### Finding the share of Ta replaced by V that gives Ta2NbN3 (P-62m) the wanted density of states near the Fermi level

For Ta2NbN3 (P-62m), I'm looking for the share of Ta replaced by V that gives a density of states near the Fermi level of 0.283 states/eV per atom ± 0.005 states/eV per atom, using PBE in SIESTA. The settings we could run are 0, 25, 50, 75 and 100 %. Nothing in between was computed.

Starting point 50 %, result 0.222 states/eV per atom.

That's too low, and one run doesn't show which way to go, so the next is at 25 %. It gives 0.165 states/eV per atom.

Drawing a straight line through the last two results puts the target near 77 %. I ran the nearest setting, 75 %, and got 0.271 states/eV per atom.

The value is closer but not there yet, so 100 % is next. It gives 0.284 states/eV per atom.

Good enough. The search ends here, after four runs in total.

Interpolated, the setting for exactly 0.283 states/eV per atom is about 98.1 %.